To identify a crystal with a density of states near the Fermi level of 0.429 states/eV per atom (tolerance 0.020 states/eV per atom) among 9 crystals that contain lead, LAK calculations were run in VASP 6.6.1 for one candidate at a time. All crystal structures had been relaxed with PBE before these calculations. Known values of the mean atomic mass for all candidates were as follows.

| candidate | structure | mean atomic mass (u) |
|---|---|---|
| Zn3AlPt3Pb | Amm2 | 127 |
| CaFe2PbO6 | P4/mmm | 45 |
| Pb4As | I4/mmm | 181 |
| Li4CdPdPb2 | R3m | 83 |
| GePb3C2 | P3m1 | 120 |
| SiSnPbC | P3m1 | 92 |
| LaSn2Pb | P4/mmm | 146 |
| LaGePb | P-6m2 | 140 |
| SrTiRuPbO6 | P4mm | 54 |

Candidates were selected using the trend found earlier for crystals that contain lead: a higher mean atomic mass mostly came with a higher density of states near the Fermi level.

The initial candidate, CaFe2PbO6, gave a density of states near the Fermi level of 0.106 states/eV per atom. As the last result was too low, the search moved to a higher mean atomic mass and took Zn3AlPt3Pb (127 u), giving 0.258 states/eV per atom. The next candidate, Pb4As, was chosen for its higher mean atomic mass of 181 u, because the previous value was too low. It gave 0.426 states/eV per atom. This crystal was therefore the one sought, and the search ended.